**The share of Ga replaced by Al at which GaInN2 (P3m1) reaches the wanted maximum zone-centre vibration frequency**

The question was which share of Ga replaced by Al brings the maximum zone-centre vibration frequency of GaInN2 (P3m1) to 692.97 cm⁻¹, give or take 4.00 cm⁻¹. I answered it with PET-OMat-S runs in UPET. The calculations can only be done at 0, 33.3, 66.7 and 100 %, so those are the values to pick from.

I began with a run at 66.7 %. It came out at 684.40 cm⁻¹.

The value was too low. With one point I didn't know the direction, so I tried 33.3 %. That gave 675.41 cm⁻¹.

Drawing a straight line through the last two points gives about 99 %. The closest I could run was 100 %, which gave 693.49 cm⁻¹.

This lies within the tolerance of the target. The search took three runs.